Goal of this workflow: among 11 crystals of four elements, find one whose mean nearest-neighbour distance is within 0.010 Å of 1.727 Å. The candidates are calculated one at a time in VASP at the PBE+D3(BJ) level.

For every candidate the mean atomic mass is known in advance, as shown here.

```
candidate           mean atomic mass (u)
HfSn3Se5S3 (Pm)                       85
NbWMo2S8 (Cm)                         60
Bi2Sb2As3Br3 (Cm)                    113
Al2InBN4 (Amm2)                       29
ZrHfTiSe6 (R3)                        88
TiMoTe2Se2 (P-6m2)                    93
AlGa4In3S8 (P3m1)                     57
NbReMo2S8 (P3m1)                      61
Hg3Bi2S2Cl8 (C2/m)                    91
VInP2Cl2 (Cm)                         50
VReSeS3 (P3m1)                        69
```

In earlier results for crystals of four elements, the mean nearest-neighbour distance was mostly larger where the mean atomic mass was higher. We use that to pick the next candidate.

We start with ZrHfTiSe6, which gives 2.597 Å. Above target. Going to a lower mean atomic mass, we calculate Al2InBN4 (29 u) and get 1.723 Å. That matches 1.727 Å within the tolerance, so this crystal is the one, found after two runs.